The question is which biaxial strain in the (001) plane brings the density of MgScS2I (I-4m2) to 3.219 g/cm³, within 0.005 g/cm³. Calculations with r2SCAN in VASP 6.6.1 answer it. The available settings are limited to -1.5, -0.75, 0, +0.75 and +1.5 %.

The search begins at +1.5 %, with a result of 3.173 g/cm³. Stretching a crystal usually lowers its density. With the value too low, the next run uses +0.75 % and gives 3.195 g/cm³. The last two runs, joined by a straight line, put the target near -0.07 %. The run at 0 %, the closest setting available, gives 3.217 g/cm³. The target is 3.219 g/cm³, and this result is within tolerance. The search ends after three runs.